At what share of S replaced by N does ScS (rock salt) reach a lattice parameter a of 3.44 Å, to within 0.02 Å? To find out, we run MACE-MPA-0 calculations in MACE at several settings. You can choose from 0, 33.3, 66.7 and 100 %. Other settings cannot be run.

Running at 0 % first, we obtain 3.68 Å. With the first run at the end of the range already too high, every remaining candidate lies on one side. The workflow picks 33.3 % and obtains 3.43 Å. The result falls within the tolerance, which completes the search. Exactly 3.44 Å would correspond to about 32.0 %, going by interpolation between the runs.